# Matching a prescribed mean nearest-neighbour distance within a set of crystals that contain oxygen

This section seeks, among 12 crystals that contain oxygen, one whose mean nearest-neighbour distance is 1.953 Å within 0.010 Å. Each candidate is calculated in turn with SevenNet-0 in SevenNet 0.13.0. Listed below is the mean atomic mass of each candidate, which is already known.

```
candidate,mean atomic mass (u)
Li2HfWO6 (R3),47
GaPO4 (C222_1),27
ScGaCu2O4 (Imm2),38
LaYSi2O7 (C2),36
KLiTa2O6 (Amm2),50
NiCu5O8 (R-3m),36
CaWO4 (I4_1/amd),48
TiIr3O8 (P2/m),63
HfTi3O8 (P-4m2),38
NbPb2O4 (I4/mmm),82
TaNbO5 (Pmn2_1),51
TeO3 (R-3c),44
```

For crystals that contain oxygen, earlier results indicate that a higher mean atomic mass usually comes with a larger mean nearest-neighbour distance. The search uses this as a guide. A first calculation for Li2HfWO6 yields 1.978 Å. Next comes TeO3, chosen for its lower mean atomic mass of 44 u because the last result was too high, and it yields 1.952 Å. Here the tolerance is met, and this crystal is the one that was looked for.